## Setting the mean nearest-neighbour distance of TiTa2 (P-3m1) through the thickness of a film with (0001) faces

This section finds the thickness of a film with (0001) faces that gives TiTa2 (P-3m1) a mean nearest-neighbour distance of 2.6877 Å. The tolerance is 0.0040 Å. SevenNet-0 calculations in SevenNet are used. Calculations can be done at 5.7, 8.5, 11.3 and 14.1 Å only.

The first run, at 11.3 Å, gives 2.7033 Å. This is too high. One run does not show which way to go, so a second run is made at 5.7 Å. It gives 2.6418 Å. The target lies between the results at 5.7 Å and 11.3 Å. The next run is at 8.5 Å, between the two. It gives 2.6902 Å. That is close enough to 2.6877 Å. No further runs are needed.